## Search among crystals that contain arsenic for a target estimated Vickers hardness

Which of 14 crystals that contain arsenic has an estimated Vickers hardness of 6.3 GPa, within 0.2 GPa? The estimated Vickers hardness is calculated with PET-OMAD-S in UPET, one candidate at a time.

Earlier calculations give the bulk modulus of each candidate, listed below.

```
candidate      structure  bulk modulus (GPa)
In4SbAs2P           Pmm2                  52
Ga7Sb3As2P2           P1                  60
Al7SbAs5P            R3m                  66
Al2SbAs           Pmc2_1                  58
Al2Ga5Sb3As4         R3m                  56
AlGa7As5P3            Cm                  70
B3SbAs2            I-4m2                 120
Ga2In3AsP4           R3m                  66
Al2GaSbAs2         I-4m2                  59
AlGa2In2SbAs4         Cm                  56
Al4SbAs2P             Cm                  65
Ga2AsN             P-4m2                 104
GaIn3As2P2            Pm                  61
Al7InAs3P5            Cm                  74
```

In earlier results for crystals that contain arsenic, those whose bulk modulus is higher mostly have a higher estimated Vickers hardness. The selection follows this rule, restricted to crystals that contain arsenic.

The first candidate is GaIn3As2P2, with an estimated Vickers hardness of 4.4 GPa. This is too low, so a crystal with a higher bulk modulus is next: Al7InAs3P5, with 74 GPa. It gives 5.7 GPa. The result falls short of the target. Next is Ga2AsN, whose bulk modulus is higher at 104 GPa, and it gives 9.3 GPa. No untried candidate has a bulk modulus between 74 GPa and 104 GPa, the interval indicated by the search rule and the results obtained. The search stopped after three runs. Closest value: 5.7 GPa, for Al7InAs3P5.